**Screening crystals that contain indium by minimum direct gap**

Goal: a minimum direct gap of 2.148 eV, within 0.200 eV, among 13 crystals that contain indium. Method: r2SCAN0 in VASP, applied to one candidate after another. These calculations use structures that were relaxed with PBE. The table gives the known mean atomic mass of each candidate:

| candidate | structure | mean atomic mass (u) |
|---|---|---|
| In4AsP3 | Amm2 | 78.4 |
| Sc2AlInN4 | P2/m | 36.0 |
| GaInCu2O4 | P-3m1 | 47.0 |
| AlGaIn2As4 | Pmm2 | 78.3 |
| LaInO3 | Pnma | 60.3 |
| AlGaIn2Sb4 | Pmm2 | 101.7 |
| GaIn2N3 | P3m1 | 56.9 |
| Al2In3Sb3P2 | Imm2 | 82.6 |
| ScAl2InO6 | R3 | 31.0 |
| GaIn2As3 | I-4m2 | 87.4 |
| Sc2AlInN4 | Pmmm | 36.0 |
| GaInAs2 | P3m1 | 83.6 |
| Li3InMo2As2O14 | P-1 | 31.9 |

We know something from earlier results. In crystals that contain indium, the minimum direct gap is mostly smaller when the mean atomic mass is higher. The search uses this.

The first candidate is GaIn2As3. Its minimum direct gap comes out as 1.044 eV. Below the target, so we move to a lower mean atomic mass. AlGaIn2As4 (78.3 u) yields 1.745 eV. Too low. The next choice is LaInO3, whose mean atomic mass is lower, at 60.3 u. Its result is 5.216 eV. The search ends here without a match. From the results so far and the rule that guided the search, the wanted crystal should have a mean atomic mass between 60.3 u and 78.3 u. None of the untried candidates has a mean atomic mass in that range. The closest result was that of AlGaIn2As4, at 1.745 eV.